The question is at which biaxial strain in the (001) plane the in-plane stress of NaTmO2 (I4_1/amd) reaches -7.767 GPa, within 0.700 GPa, and MACE-MPA-0 calculations in MACE are used to find it. The choice is restricted to -3, -1.5, +1.5 and +3 %, since those are the only settings at which runs can be made.

Starting at +3 %, the calculation yields 6.265 GPa. The value so far is too high, and since more stretching needs more tensile stress, the next setting to try is -1.5 %, which gives -3.557 GPa. A linear estimate from the last two results points to roughly -3.4 %. Running at -3 %, the nearest setting to that, gives -7.445 GPa. The result is within the tolerance, which ends the search after three runs.